## Selecting a crystal with a prescribed formation energy from crystals of space group P-3m1 that contain sulfur

This section searches 11 crystals of space group P-3m1 that contain sulfur for a formation energy of -1.1131 eV/atom, with a tolerance of 0.0400 eV/atom. Each candidate is calculated in turn with rev-vdW-DF2 using VASP 6.6.1. The following table gives the known mean atomic mass of every candidate.

| candidate | mean atomic mass (u) |
|---|---|
| NbVSe2S2 | 61.0 |
| SbS | 76.9 |
| Sr2MgS3 | 49.3 |
| GeSb4S4 | 76.4 |
| ZrSnS4 | 56.4 |
| GeBi2Sb2S7 | 79.9 |
| GeSn3Se4S4 | 72.7 |
| ZrSeS | 67.4 |
| TiReS4 | 60.4 |
| Mg2In2Te2S3 | 70.0 |
| GeSb4Te6S | 113.1 |

Within crystals of space group P-3m1 that contain sulfur, earlier results link a higher mean atomic mass to a higher formation energy in most cases. The candidates are chosen accordingly.

For GeSn3Se4S4, the first candidate, the calculation gives -0.3351 eV/atom. Because the result is too high, Sr2MgS3 is calculated next. Its mean atomic mass of 49.3 u is lower, and it yields -2.0389 eV/atom. From a linear estimate, the target corresponds to a mean atomic mass of about 62.0 u. The search continues with NbVSe2S2, whose mean atomic mass of 61.0 u is nearest, and obtains -0.9525 eV/atom. The last two results, joined by a straight line, point to a mean atomic mass of about 59.3 u. TiReS4, with 60.4 u, is the closest remaining candidate and gives -0.8674 eV/atom. Against the rule of thumb, the result for TiReS4 lies further from the target. The mean atomic mass alone does not determine the outcome, so the search proceeds. To bring the value down, the next candidate is ZrSnS4, with a lower mean atomic mass of 56.4 u. Its result is -1.1131 eV/atom. With this result the search for a crystal matching -1.1131 eV/atom is complete.